The aim was to find the biaxial strain in the (0001) plane at which the band gap of WS2 (R3m) reached 1.552 eV, within 0.020 eV. Calculations with r2SCANh in VASP 6.6.1 were used. All structures were taken from prior relaxations with rev-vdW-DF2. Runs were possible only at -2.4, -1.2, 0, +1.2 and +2.4 %.

The first run, at 0 %, gave 1.604 eV. The value was above the target. With a single run the direction was unknown, so a second run followed at +2.4 %, giving 1.286 eV. Since the results at 0 % and +2.4 % bracketed the target, +1.2 % was tried next and gave 1.550 eV. This met the target: at +1.2 % the result was 1.550 eV, after three runs. The runs, interpolated, gave about +1.16 % as the setting for exactly 1.552 eV.

For reference, each run is listed below in order of execution.

| strain (%) | band gap (eV) |
|---|---|
| 0 | 1.604 |
| 2.4 | 1.286 |
| 1.2 | 1.550 |